### Finding the biaxial strain in the (001) plane at which TaAlO4 (I4_1md) reaches a wanted volume per atom

Using VASP with PBE, we search for the biaxial strain in the (001) plane at which the volume per atom of TaAlO4 (I4_1md) equals 10.84 Å³, allowing 0.03 Å³. Runs can be performed at -1.5, 0, +1.5 and +3 %, but not at any intermediate setting.

Starting at −1.5 %, we obtain 10.39 Å³. Given that stretching a crystal usually gives it more volume, we step from a result that is too low to +1.5 %. There we find 10.83 Å³. The result falls within the tolerance, and no further runs are needed.